One candidate at a time, r2SCAN+rVV10 calculations in VASP give the lattice parameter a of 14 crystals of space group P-4m2 that contain phosphorus, until one reaches 3.461 Å within 0.030 Å. Each candidate's mean atomic mass is available in advance and appears in the table below.

| candidate | mean atomic mass (u) |
|---|---|
| GaBP2 | 35.6 |
| GaInAsP | 72.6 |
| B2PN | 16.7 |
| Al2AsP | 40.0 |
| Ga2PN | 46.1 |
| In2SbP | 95.6 |
| Ga2SbP | 73.0 |
| Al5GaP6 | 32.5 |
| AlInP2 | 50.9 |
| Al2SbP | 51.7 |
| GaAlP2 | 39.7 |
| InBP2 | 46.9 |
| Al2PN | 24.7 |
| Ga2AsP | 61.3 |

Earlier results for crystals of space group P-4m2 that contain phosphorus show that those with a higher mean atomic mass mostly have a larger lattice parameter a. The search uses this to choose the next candidate.

The first candidate is Ga2SbP, with a lattice parameter a of 4.076 Å. The result is too high, so the next candidate has a lower mean atomic mass: GaAlP2, with 39.7 u. It gives 3.858 Å. With the value too high, B2PN follows, with a lower mean atomic mass of 16.7 u. It yields 2.898 Å. A straight line through the last two results puts the target at a mean atomic mass of about 30.2 u. Of the remaining candidates, Al5GaP6 comes nearest, at 32.5 u, and gives 3.862 Å. Linear estimate from the last two results: a mean atomic mass of about 25.9 u. Nearest candidate left: Al2PN, with 24.7 u, giving 3.473 Å. With this value inside the tolerance, the crystal is the one sought, and the workflow finishes after five runs.